To find an electronic permittivity of 5.6 within 0.2 among 11 crystals of two elements, the candidates are calculated one by one with PBEsol in VASP.

The band gap of the candidates, as obtained in earlier calculations, is summarised in the following table.

| candidate | structure | band gap (eV) |
|---|---|---|
| SrO | rock salt | 3.152 |
| MgTe | NiAs type | 0.821 |
| TiO2 | P2_1/c | 2.228 |
| CaH2 | Pnma | 2.803 |
| SiO2 | Fd-3m | 5.474 |
| ThO2 | rutile | 4.105 |
| Li2S | antifluorite | 3.203 |
| MgH2 | Pa-3 | 2.449 |
| AuCl | I4_1/amd | 1.435 |
| Li3P | P6/mmm | 0.873 |
| KI | CsCl type | 3.285 |

For crystals of two elements, earlier results indicate that the band gap and the electronic permittivity mostly move in opposite directions: a larger band gap tends to accompany a smaller value of electronic permittivity. The choice of candidates follows this.

The first candidate is KI, with an electronic permittivity of 3.4. To raise the value, the next candidate is AuCl, with a smaller band gap of 1.435 eV. Its result is 5.7. This is the crystal that was looked for, and the search ends.